For Y3Si6N11 (P4bm), the pressure that brings the volume per atom to 11.882 Å³ within 0.020 Å³ was sought through calculations with PBE in VASP 6.6.1. Only the values 0, 1.5, 3 and 4.5 GPa can be sampled in the calculations.

At 0 GPa, the first calculation yielded 12.122 Å³. The result up to this point was too high. This, together with the fact that pressure lowers the volume per atom, led to 3 GPa being calculated next, and 11.872 Å³ was obtained. This lies within the tolerance, and the search was ended after two runs.